At which biaxial strain in the (110) plane does the mean nearest-neighbour distance of SiC (zinc blende) come to 1.8574 Å, to within 0.0020 Å? Calculations with PBEsol in GPAW are used to answer this. Calculations are available only at the following settings: -2.25, -1.5, -0.75 and 0 %.

At 0 %, the initial calculation yields 1.8899 Å. So far the result is too high. It is known that stretching a crystal usually moves its atoms apart. The search therefore moves to -1.5 %, which yields 1.8674 Å. A linear estimate based on the last two results places the target near -2.17 %. The closest setting that can be used is -2.25 %, and it yields 1.8567 Å. This lies within the tolerance around the target of 1.8574 Å, and the search ends after three runs.